For SiGeN2O (Cm) we ask which strain along [010] under uniaxial stress gives a mean nearest-neighbour distance of 1.725 Å within 0.001 Å. The answer comes from a series of MACE-MPA-0 calculations carried out in MACE 0.3.16. The available settings are 0, +1, +2 and +3 %, and no others can be used for a run.

Our first calculation is at 0 %. It gives 1.721 Å. So far the result is too low. We know that stretching a crystal usually moves its atoms apart, and this tells us which side to move to. The next setting is +2 %, and it gives 1.728 Å. Fitting a straight line through the last two results gives about +1.1 %. The next run is at +1 %, as close as we can get, and it gives 1.725 Å. Since this lies within the tolerance, we stop here.